The aim is to find the strain along [001] under uniaxial stress at which MgMnGe (P4/nmm) has a volume per atom of 16.178 Å³, within 0.010 Å³. Method: PET-OMat-S in UPET. The search is limited to -2.25, -1.5, -0.75 and 0 %, as runs at other settings are not possible.

A run at 0 % yields 16.249 Å³. The current value is too high. It is known that stretching a crystal usually gives it more volume. This points to −0.75 %, and the run there gives 16.182 Å³. That result is close enough to 16.178 Å³. The search stops after two runs.